**Picking a crystal by its Fermi velocity from among crystals of space group Amm2**

Among 8 crystals of space group Amm2, I looked for a Fermi velocity of 4.80 ×10⁵ m/s to within 0.06 ×10⁵ m/s, calculating one candidate at a time with PBE+D3(BJ) in GPAW 26.7.0. The atomic positions and cells had been relaxed with PBEsol before I ran these calculations.

The mean atomic mass is already known for all candidates, as listed here:

```
candidate  mean atomic mass (u)
Ca2SnSb                    80.2
Ca2CdSb                    78.6
Ca2InSb                    79.2
Ca2GaSb                    67.9
AlInBi2                   139.9
Ca2GaSn                    67.1
Ca2AlSb                    57.2
Ca2GaPb                    89.3
```

To pick the next candidate, I leaned on a pattern seen in earlier results for crystals of space group Amm2: where the mean atomic mass is higher, the Fermi velocity is mostly higher as well.

1. The first candidate is Ca2GaSn, and its Fermi velocity comes out as 4.40 ×10⁵ m/s.
2. Falling short of the target, I turned to a crystal with a higher mean atomic mass, Ca2GaSb at 67.9 u. It gives 3.45 ×10⁵ m/s.
3. With Ca2GaSb, the value went the wrong way despite the rule of thumb. Clearly the mean atomic mass is not the whole story, and the search continues. Since the value is too low, I chose Ca2SnSb, with a mean atomic mass of 80.2 u, which is higher. The result is 4.79 ×10⁵ m/s.

This crystal fits the target of 4.80 ×10⁵ m/s, and I stopped there after three runs.